Which of 8 crystals that contain zinc has a basal-plane Drude plasma energy of 6.44 eV, within 0.10 eV? To find out, we calculate the basal-plane Drude plasma energy with PBEsol in the unnamed plane-wave code for one candidate after another. For each candidate, the volume per atom from earlier calculations is as follows.

\begin{tabular}{lr}
\hline
candidate & volume per atom (Å³) \\
\hline
SrZnSi (P6\_3/mmc) & 23.11 \\
Zn3In2 (R-3m) & 19.97 \\
ZnNi (P4/mmm) & 11.46 \\
ZnNiCu2 (P4/mmm) & 11.40 \\
Y3Zn2Cu (P4/mmm) & 21.20 \\
Y3Zn2Au (P4/mmm) & 21.94 \\
Y3Zn2Ag (P4/mmm) & 22.14 \\
SrZn5 (P6/mmm) & 17.75 \\
\hline
\end{tabular}

For crystals that contain zinc, earlier results suggest that a larger volume per atom usually comes with a lower basal-plane Drude plasma energy, and the search follows this.

1. First we calculate Y3Zn2Au, which gives 3.65 eV.
2. The value lies below the target. The next candidate, SrZn5, has a smaller volume per atom of 17.75 Å³ and yields 5.67 eV.
3. Since the value falls short of the target, ZnNi was taken next because of its smaller volume per atom of 11.46 Å³. The result is 5.50 eV.
4. The result for ZnNi moved away from the target, against the rule of thumb, so the volume per atom is not all that counts. The search continues. Since the value falls short of the target, ZnNiCu2 was taken next because of its smaller volume per atom of 11.40 Å³. The result is 6.50 eV.

That matches the target of 6.44 eV, so this crystal is the one sought.